Here the target is a maximum zone-centre phonon frequency without LO shift of 757 cm⁻¹, within 10 cm⁻¹. There are 12 crystals that contain aluminium to choose from. We work through them one at a time with PET-OMat-S+D3(BJ) in UPET.

We start from known values. Earlier calculations give the bulk modulus listed here for each candidate.

| candidate | structure | bulk modulus (GPa) |
|---|---|---|
| YAlGa2N4 | Pm | 152.2 |
| AlGa2AsP2 | Cm | 78.3 |
| Al2PBrCl2 | P2/m | 14.4 |
| Al3Ga5Se8 | P3m1 | 29.5 |
| ScAl2InN4 | P4/mmm | 208.7 |
| ZnAlCuSe3 | Cm | 67.7 |
| Sc2Al3InN6 | P31m | 158.5 |
| Al8Te2Se3S3 | Cm | 26.9 |
| Al2SeS | P6_3mc | 32.9 |
| Sc6AlInN8 | Pmmm | 204.0 |
| YAlInN3 | P2_1 | 141.8 |
| AlGa2In3P6 | P3m1 | 71.8 |

Earlier results for crystals that contain aluminium show a pattern. Those with a higher bulk modulus mostly have a higher maximum zone-centre phonon frequency without LO shift. This guides our choice. Start with Sc6AlInN8. The calculated maximum zone-centre phonon frequency without LO shift is 668 cm⁻¹. The value falls short. We choose ScAl2InN4 next, since its bulk modulus, 208.7 GPa, is higher. It gives 751 cm⁻¹. This crystal meets the target of 757 cm⁻¹. The search is complete.